This entry records a search for the pressure at which CdTe (zinc blende) has a density of 5.76 g/cm³, to within 0.03 g/cm³. All runs use PBE in GPAW. Only the settings 0, 1, 2 and 4 GPa were available for the calculations.

The initial run at 0 GPa returned 5.55 g/cm³. It is known that pressure raises the density. As the present value is too low, the search moved to 1 GPa, which gave 5.70 g/cm³. The change was in the right direction but insufficient, so the setting was moved further, to 2 GPa. It gave 5.83 g/cm³. The target of 5.76 g/cm³ is bracketed by the results for 1 GPa and 2 GPa, which are neighbours among the available settings. Both miss the tolerance, so no setting is accepted. The result for 1 GPa is the closest, at 5.70 g/cm³. By linear interpolation the target would be reached at about 1.5 GPa.

A complete record of the runs, arranged in the order in which they were performed, is given below.

```
pressure (GPa),density (g/cm³)
0,5.55
1,5.70
2,5.83
```